For SiGe (zinc blende), we look for the share of Si replaced by Sn that gives a longitudinal speed of sound of 4.548 km/s (within 0.100 km/s). Calculations with LDA in CP2K will tell us. We can only run the calculation at a fixed set of settings. These are 0, 25, 50, 75 and 100 %.

Run one, at 25 %, gives 5.646 km/s. We are too high, and one point says nothing about the slope. Next we run at 50 %, and get 5.062 km/s. From a straight line through the last two results, we expect the target near 72 %. The nearest setting on offer is 75 %. There we get 4.598 km/s. That is within the tolerance, so the search ends.